This page follows a search among 12 films that contain antimony for an electron affinity of 4.128 eV, within 0.030 eV. Each candidate gets its own PBE calculation in VASP 6.6.1.

Previous calculations supply the band gap for all candidates. We list them here.

```
candidate             crystal structure                    film  band gap (eV)
AlGaIn2Sb4(11-20)                   R3m                   4.6 Å           1.12
Al3Sb2As(11-20)                    P3m1                   8.6 Å           0.86
Al3Ga3Sb3As2P(10-10)               P31m                  12.5 Å           0.64
Ga3SbAs2(11-20)                    P3m1                   8.4 Å           0.85
Ga2SbAs(11-20)                     P3m1                   8.5 Å           1.08
AlGa2SbPN(010)                        –  7 Å, Sb at the surface           1.49
InSb(10-10)                    wurtzite                  16.2 Å           0.29
Ga2SbP(11-20)                       R3m                   4.1 Å           1.44
Al3Ga2Sb4As(100)                   Imm2                   8.7 Å           0.60
In5Sb4As(100)                     I-4m2                   4.7 Å           0.80
Ga2SbAsP2(100)                     Imm2                   3.9 Å           0.16
AlGaSbAs(010)                        Cm                   6.3 Å           0.66
```

We choose candidates using a trend from earlier results for films that contain antimony: where the band gap is larger, the electron affinity is mostly smaller.

1. We start with Ga2SbAsP2(100), which gives 4.947 eV.
2. This is too high, so we move to a crystal with a larger band gap: Ga2SbAs(11-20), with 1.08 eV. It gives 3.847 eV.
3. A straight line through the last two results puts the target at a band gap of about 0.84 eV. Of the crystals left, Ga3SbAs2(11-20) comes nearest, with 0.85 eV. It gives 3.930 eV.
4. From the last two points, a straight line gave about 0.30 eV for the band gap at the target. InSb(10-10), with 0.29 eV, was nearest among those left and gave 4.224 eV.
5. Fitting a straight line to the last two results gives about 0.47 eV for the band gap. The closest candidate left is Al3Ga2Sb4As(100) (0.60 eV), which yields 4.138 eV.

So this crystal is the one we look for, found after five runs.